We search 12 point defects in crystals that contain sulfur for a change in volume per atom of 5.463 %, with a tolerance of 0.200 %, calculating one candidate at a time with MACE-MPA-0+D3(BJ) in MACE 0.3.16.

From previous calculations we already know the distance to the site's neighbours of each candidate. These values are collected in the following table.

| candidate | crystal structure | defect | mean distance to neighbours (Å) |
|---|---|---|---|
| Zn2CdTeS2 | P3m1 | Cl-doped, cell of 36 atoms | 2.7502 |
| HfS2 | CdI2 type | Br-doped, −3% biaxial strain in the (0001) plane, cell of 27 atoms | 2.7491 |
| GaInS2 | P6_3mc | 12.5% Si, +1.5% biaxial strain in the (0001) plane | 2.3235 |
| ZrHfTi2S8 | P2/m | Sb-doped, cell of 24 atoms | 2.5909 |
| Pd3P2S8 | P-3m1 | Sn-doped, cell of 26 atoms | 2.4212 |
| VAg3Se3S | R3m | P-doped, cell of 32 atoms | 2.3483 |
| Sn3Se4S2 | P-3m1 | 12.5% P | 2.5850 |
| In4TeSe2S | P3m1 | 25% As | 2.6256 |
| ZnHgS2 | Cm | 16.7% Al | 2.2661 |
| Mg7SeS6 | Imm2 | 16.7% Sb | 2.8487 |
| In2SeS | P3m1 | Cd-doped, cell of 32 atoms | 2.6798 |
| GaS | P6_3/mmc | Zn-doped, +0.8% biaxial strain in the (0001) plane, cell of 32 atoms | 2.3874 |

Among point defects in crystals that contain sulfur, a larger distance to the site's neighbours has mostly gone with a larger change in volume per atom in earlier results. This helps us decide which candidate to try. Our first candidate, In4TeSe2S with 25% As, gives -1.037 %. The value lies below the target, and the next choice is therefore Mg7SeS6 with 16.7% Sb, with a larger distance to the site's neighbours of 2.8487 Å. Its result is 5.495 %. The target of 5.463 % is met within the tolerance, so this is the crystal we wanted.